## Search over the pressure for a target volume per atom of Ga2GeS4 (R-3m)

The question was at which pressure Ga2GeS4 (R-3m) would have a volume per atom of 17.1 Å³, to within 0.1 Å³. Calculations with rev-vdW-DF2 in VASP were used to answer it. For this question, the available settings were 0, 2, 4 and 8 GPa, and each run used one of these values.

I started at 0 GPa, which gave 19.2 Å³. At this point the value was too high. From physics, pressure lowers the volume per atom. Following this, 4 GPa was run next and gave 17.9 Å³.

A linear estimate from the last two runs put the target at about 6.5 GPa. The closest setting available was 8 GPa, and the run there gave 17.0 Å³. The result was within the tolerance, and the search ended here after three runs.

The table below gives every run that was made, in the order in which it was done.

| pressure (GPa) | volume per atom (Å³) |
|---|---|
| 0 | 19.2 |
| 4 | 17.9 |
| 8 | 17.0 |